For Hf2SiGeO8 (I-4), the band gap depends on pressure. Which value gives 7.821 eV, within 0.020 eV? GLLB-SC calculations in GPAW decide. The geometry was not relaxed here. That step used PBEsol beforehand. The choice of settings is fixed. Calculations can be done at 0, 3, 6 and 12 GPa, and at no other values.

First try: 0 GPa. This gives 7.518 eV.

The first run used the setting at one end of the range. Its result was too low. Only settings on one side remain, so 3 GPa comes next. It gives 7.601 eV.

Next comes a linear estimate. The last two runs point to about 11.0 GPa. At 12 GPa, the closest setting, the result is 7.820 eV.

It meets the tolerance. In total the search took three runs.